The question addressed is which strain along [001] under uniaxial stress gives TiCo2 (cubic Laves) a density of 7.43 g/cm³ to within 0.01 g/cm³. The answer comes from a series of SevenNet-0 calculations in SevenNet. The available settings are -3, -1.5, 0, +1.5 and +3 %, and runs at any other setting are not possible.

The search begins at 0 %, where the calculation gives 7.48 g/cm³.

The latest result is too high. The next setting is taken from the side indicated by the fact that stretching a crystal usually lowers its density, so the search proceeds to +3 %, where the value is 7.43 g/cm³.

After two runs, the setting +3 % gives 7.43 g/cm³, close enough to 7.43 g/cm³ to end the search.